**Required shear strain between [001] and [110] for a target minimum direct gap in CdTe (zinc blende)**

For CdTe (zinc blende), which shear strain between [001] and [110] gives a minimum direct gap of 0.476 eV within 0.005 eV? Calculations with PBEsol in FLEUR MaX-R8.1 answer this. The crystal structures were relaxed beforehand with HSE06. We can run at 0, +1.5, +3 and +4.5 % and at no other setting.

At 0 %, the first calculation gives 0.549 eV. The first run used a setting at the end of the range. Its result was too high. Only settings on one side remain. The next run uses +1.5 %. It gives 0.513 eV. A linear estimate puts the target near +3.0 %. The run at +3 %, the nearest available, gives 0.479 eV. That meets the target. +3 % gives 0.479 eV. The search took three runs.